This search targets a mean nearest-neighbour distance of 2.4143 Å, within 0.0030 Å, for SiGe9 (I-4m2). The variable is the biaxial strain in the (001) plane, and r2SCAN calculations in VASP 6.6.1 supply each value. Runs are available at -2.4, -1.2, 0, +1.2 and +2.4 % and at no other settings.

At 0 %, the first calculation yields 2.4410 Å. The search now has a value that is too high. Because stretching a crystal usually moves its atoms apart, it turns to -1.2 %, and this run produces 2.4281 Å. The two most recent runs define a straight line that meets the target at about -2.5 %. The run at -2.4 %, the nearest available setting, gives 2.4158 Å. This meets the target of 2.4143 Å within the tolerance, so no further runs are needed.